Which of 8 crystals that contain carbon has a degree of spin polarisation near the Fermi level of 43.68 %, within 3.00 %? We calculate the degree of spin polarisation near the Fermi level for one candidate at a time with PBEsol in SIESTA. Earlier calculations provide the volume per atom of every candidate. We collect them in the following table.

| candidate | structure | volume per atom (Å³) |
|---|---|---|
| FeCO3 | R-3c | 9.36 |
| Cr3CN2 | Immm | 8.37 |
| VGeSnC | P3m1 | 18.06 |
| Ta2CrC3 | P-3m1 | 10.20 |
| VSnPbC | P3m1 | 20.64 |
| CoBC | P-6m2 | 7.53 |
| VInSnC | P3m1 | 19.43 |
| Ca3VAs2C | P-6m2 | 21.69 |

For crystals that contain carbon, earlier results suggest that the degree of spin polarisation near the Fermi level is mostly lower where the volume per atom is larger. We let this guide the search.

Starting with CoBC, we get 85.11 %.

Too high, so we move to a larger volume per atom and try VGeSnC (18.06 Å³). Its result is 4.83 %.

Since this falls short, the next candidate should have a smaller volume per atom. We take Ta2CrC3, with 10.20 Å³, and get 17.18 %.

That is too low, so next comes a crystal with a smaller volume per atom: Cr3CN2, whose volume per atom is 8.37 Å³. It gives 40.11 %.

No untried candidate has a volume per atom between 7.53 Å³ and 8.37 Å³, which is where the results so far and the search rule place the wanted crystal. The search therefore closes here, after four runs, with Cr3CN2's 40.11 % as the closest result.